### Finding the share of As replaced by Sb at which Ga4In2As5P (Pm) reaches a set lattice parameter b

I want the share of As replaced by Sb that brings the lattice parameter b of Ga4In2As5P (Pm) to 4.303 Å, within 0.010 Å, and I find it through PBE calculations in VASP. The available settings are 0, 20, 60, 80 and 100 %. I cannot run the calculation at any other value.

The run at 0 % comes first and gives 4.141 Å.
Run one was made at the extreme setting and fell short of the target. With the remaining settings all on one side, 20 % came next. Its result was 4.200 Å.
From the last two runs, a linear estimate gives roughly 55 %. I use 60 %, as close as the settings allow, and get 4.303 Å.
With that, the target is met and no further runs are needed.